Calculations with PBE in VASP 6.6.1 are used to find which of 9 crystals of space group I-42d has an electronic permittivity of 2.242. Candidates are taken one by one, and a deviation of up to 0.100 is accepted.

The band gap of each candidate is known from earlier calculations:

| candidate | band gap (eV) |
|---|---|
| SiO2 | 5.7 |
| SnS2 | 1.9 |
| BeSiN2 | 3.6 |
| MgCdTe2 | 1.4 |
| LiInS2 | 2.2 |
| MgZnO2 | 1.9 |
| MgGeP2 | 1.5 |
| ZrSi2N4 | 2.8 |
| SiS2 | 3.3 |

For crystals of space group I-42d, earlier results show that the electronic permittivity is mostly lower where the band gap is larger. This helps in choosing which candidate to try.

The first candidate is LiInS2. Its electronic permittivity comes out as 4.978.

The result is above the target. A crystal with a larger band gap is next, BeSiN2 at 3.6 eV, and it gives 4.578.

That is too high, so the next candidate has a larger band gap: SiO2, with 5.7 eV. It gives 2.199.

That matches the target of 2.242, so this is the crystal sought. The search stops here.